Finding the strain along [010] under uniaxial stress at which AlGaInP3 (Cm) reaches a target density

For AlGaInP3 (Cm), which strain along [010] under uniaxial stress brings the density to 3.93 g/cm³? We accept a result within 0.01 g/cm³. Calculations are done with r2SCAN, using VASP. The available settings are -4.5, -3, -1.5 and 0 %. No other values can be run.

We start at −1.5 %. The result is 3.86 g/cm³. We try −4.5 % next, because the value is too low and stretching a crystal usually lowers its density. The run gives 3.93 g/cm³. That is close enough to 3.93 g/cm³. We stop here.